Using CP2K with LDA, we looked for the pressure at which YZn (CsCl type) attains a density of 6.20 g/cm³, accepting results within 0.01 g/cm³. Runs are available at 0, 0.5, 1 and 2 GPa and at no other settings.

At 0.5 GPa, the starting point, the result is 6.16 g/cm³. The value so far is too low. Since pressure raises the density, the next run moved to 2 GPa, which gave 6.28 g/cm³. From a straight line through the last pair of results, the target should be reached near 1.00 GPa. The nearest setting available to us is 1 GPa, and it yields 6.20 g/cm³. This meets the target of 6.20 g/cm³ within the tolerance, which concludes the search.

The following table brings together each of these runs in the order they were made.

```
pressure (GPa)  density (g/cm³)
0.5                        6.16
2                          6.28
1                          6.20
```